We search 8 lead-doped crystals that contain titanium for a change in volume per atom of 0.7 %, with a tolerance of 0.1 %, calculating one candidate at a time with MACE-MPA-0 in MACE 0.3.16.

The following table gives the distance to the site's neighbours for each candidate, as found in earlier calculations.

| candidate | crystal structure | defect | mean distance to neighbours (Å) |
|---|---|---|---|
| TiTaNbC3 | P3m1 | Pb-doped, cell of 24 atoms | 2.3406 |
| Ti2SnC | P6_3/mmc | Pb-doped, cell of 32 atoms | 3.0872 |
| Ti | P6/mmm | Pb-doped, cell of 36 atoms | 3.0268 |
| Ti3Sb | Pm-3n | Pb-doped, cell of 32 atoms | 2.9433 |
| Sc3TiN4 | Pm-3m | Pb-doped, cell of 32 atoms | 2.4467 |
| Ti2GaC | P6_3/mmc | Pb-doped, cell of 32 atoms | 3.0048 |
| TiTaSi2C4 | P3m1 | Pb-doped, cell of 32 atoms | 2.2625 |
| Zr2HfTiN4 | P2/m | Pb-doped, cell of 32 atoms | 2.4017 |

For lead-doped crystals that contain titanium, previous calculations suggest that as the distance to the site's neighbours rises, the change in volume per atom tends to fall. We choose the next candidate on that basis.

1. For Pb-doped Ti2GaC, the first candidate, the calculated change in volume per atom is 1.9 %.
2. The value lies above the target, and the next choice is therefore Pb-doped Ti2SnC, with a larger distance to the site's neighbours of 3.0872 Å. Its result is 0.5 %.
3. A straight line through the last two results puts the target at a distance to the site's neighbours of about 3.0754 Å. Of the remaining candidates, Pb-doped Ti comes nearest (3.0268 Å), and it gives 0.7 %.

That matches the target of 0.7 % within the tolerance, and the search is complete after three runs.